At which biaxial strain in the (110) plane does the refractive index at 589 nm of CdGeP2 (I-42d) come to 3.88, to within 0.01? Calculations with r2SCAN (shifted to the DD-r2SCANH gap) in VASP 6.6.1 are used to answer this. Calculations are available only at the following settings: 0, +0.8, +1.6 and +2.4 %.

The first run, at 0 %, gives 3.78. At the extreme setting used first, the value was too low. This leaves only the settings on one side to be tried. The run at +1.6 % gives 3.89. This is close enough to the target of 3.88 to satisfy the tolerance. The search therefore ends, having required two runs.